Which of 15 crystals of three elements has a minimum direct gap of 2.4 eV, to within 0.2 eV? To answer this, the minimum direct gap is calculated for one candidate at a time, with HSE06 in VASP. All structures had first been relaxed with r2SCAN, and the calculations were then done on them.

The mean atomic mass of each candidate is known already. The values are these:

```
candidate         mean atomic mass (u)
LaSeO (Cmce)                        78
SnPb2Se3 (P-3m1)                   128
MgSO4 (Cmcm)                        20
ZnSiP2 (P-4m2)                      39
Ga4SbAs3 (Amm2)                     78
SiGeSn2 (P2_1/m)                    85
Ti3SnO8 (Immm)                      33
SrCdO2 (P4/mmm)                     58
BaTiO3 (I4/m)                       47
Cs3AuGe4 (Pmmn)                    111
PbTiO3 (P2_1/m)                     61
MgCdTe2 (I-42d)                     98
Sn2Se3S (R-3m)                      84
Ca5Se4S (Immm)                      55
ZrGeO4 (I4_1/a)                     38
```

Since earlier results for crystals of three elements show the minimum direct gap mostly to be smaller when the mean atomic mass is higher, the candidates are chosen with this in mind.

First, SnPb2Se3 is calculated, giving 0.5 eV. That is too low, so the next candidate is a crystal with a lower mean atomic mass: MgCdTe2, whose mean atomic mass is 98 u. It gives 2.4 eV. This crystal meets the requirement, and the search is complete.